This report tracks a search: we vary the pressure for FeF2 (rutile) until its lattice parameter a reaches 4.7228 Å within 0.0100 Å, calculating with PBE in SIESTA. At present the workflow accepts just the settings 0, 5, 10 and 15 GPa.

We start at 15 GPa and get 4.4933 Å.
The result so far is too low. Since pressure usually shortens the lattice parameters, the search moves to 5 GPa, which gives 4.6377 Å.
A linear estimate from the last two runs puts the target near −0.9 GPa. We run the nearest available setting, 0 GPa, and get 4.7223 Å.
That meets the tolerance, and the search for 4.7228 Å ends here.